# Ionisation energy screening across films with (100) faces

The aim is to find, among 13 films with (100) faces, one with an ionisation energy of 5.57 eV (tolerance 0.10 eV). Each candidate is calculated in turn with LDA in CP2K 2026.2. All calculations use structures relaxed previously with PBEsol.

Known band gaps from earlier calculations, per candidate:

| candidate | crystal structure | film | band gap (eV) |
|---|---|---|---|
| Zn5TeSeS3(100) | Imm2 | 3.9 Å | 1.79 |
| Sc3AlN4(100) | I4/mmm | 11.0 Å | 0.33 |
| ScInO3(100) | C2/m | 11.5 Å | 1.94 |
| SiGe4(100) | C2/m | 17.2 Å, H-capped | 0.68 |
| Ag2GeS3(100) | Cmc2_1 | 11.7 Å | 0.97 |
| MgCd2Se3(100) | I-4m2 | 4.3 Å | 2.15 |
| MgGeO3(100) | C2/m | 16.0 Å | 1.81 |
| Al3In2As5(100) | Imm2 | 4.1 Å | 1.74 |
| CdSO4(100) | Pmn2_1 | 9.8 Å | 2.72 |
| GeO2(100) | Pbcn | 6.5 Å | 1.81 |
| AlIn2As3(100) | Imm2 | 6.3 Å | 0.37 |
| Cs2S3(100) | Cmc2_1 | 11.4 Å | 1.30 |
| GaAlN2(100) | Pmn2_1 | 7.9 Å | 2.23 |

The choice is guided by earlier results for films with (100) faces, where a larger band gap mostly came with a higher ionisation energy. I started with MgCd2Se3(100). Result: 6.05 eV. Above target, so the next candidate has a smaller band gap: ScInO3(100) at 1.94 eV. It gives 6.51 eV. For ScInO3(100) the value moved away from the target. The tendency with band gap does not hold here. Since the value is too high, a smaller band gap is needed. Al3In2As5(100), with 1.74 eV, gives 5.52 eV. This crystal meets the target within the tolerance. Total: three runs.